Here we search for the pressure at which the lattice parameter c of CdTiO3 (R-3) equals 14.615 Å to within 0.020 Å, using PET-OMAD-S in UPET 0.3.1. The workflow supports runs at 0, 2, 4, 6 and 8 GPa and at no other settings.

The first run, at 0 GPa, gives 14.845 Å.

With the value too high at this point, the physics helps: pressure usually shortens the lattice parameters. Following that, the next setting is 4 GPa, which gave 14.651 Å.

The direction was right, the distance too short. A run further along at 6 GPa gives 14.557 Å.

No available setting meets the target. The neighbouring settings 4 GPa and 6 GPa bracket 14.615 Å, yet both miss the tolerance. Of the two, 4 GPa comes closest at 14.651 Å, and linear interpolation puts the target at about 4.8 GPa.